### Pressure needed for a chosen density in ZrAl3 (I4/mmm)

I look for the pressure that gives ZrAl3 (I4/mmm) a density of 4.409 g/cm³, within 0.010 g/cm³. Method: r2SCAN, run in VASP. I can only run the calculation at 0, 2.5, 5 and 7.5 GPa.

The first run, at 0 GPa, gives 4.156 g/cm³. The value so far is too low. Since pressure raises the density, I moved to 5 GPa, which gave 4.333 g/cm³. From a straight line through the last two runs: about 7.1 GPa. Next run at 7.5 GPa, the closest I can use. Result: 4.415 g/cm³. That is within the tolerance, so I stop here.

Below are all runs, in the order in which I ran them.

| pressure (GPa) | density (g/cm³) |
|---|---|
| 0 | 4.156 |
| 5 | 4.333 |
| 7.5 | 4.415 |